Which of the crystals of four elements has the band gap we need

I went looking among 10 crystals of four elements for one with a band gap of 2.162 eV (tolerance 0.100 eV), running GPAW 26.7.0 with HSE06@PBE on one candidate after another. All structures had been relaxed with PBE first, and I used them as they were.

The table below gives the mean atomic mass of each candidate, known before the search.

| candidate | structure | mean atomic mass (u) |
|---|---|---|
| YAlIn2N4 | I-42m | 50 |
| La2ZnP2Te | P-6m2 | 89 |
| SiGeSn2O8 | Cmm2 | 39 |
| ZnCdSn2O4 | Pm | 60 |
| Al2Ga3InP6 | Pm | 47 |
| LaYGa2O6 | P4/mmm | 46 |
| Ca2Be4AsP3 | Cm | 28 |
| In2CdTe2Se2 | Fmm2 | 108 |
| KNaSiAs2 | Ima2 | 48 |
| SiGe2Sn3O12 | P2 | 40 |

For crystals of four elements, previous results suggest that a higher mean atomic mass tends to mean a smaller band gap, and I picked candidates accordingly. The first candidate was ZnCdSn2O4. Its band gap is 1.275 eV. That was too low. I tried SiGe2Sn3O12 next, with a mean atomic mass of 40 u, which is lower, and found 4.112 eV. A straight line through the last two results puts the target at a mean atomic mass of about 54 u. Of the crystals left, YAlIn2N4 comes nearest (50 u), and it gave 2.092 eV. So this is the crystal I was looking for, and I stopped after three runs.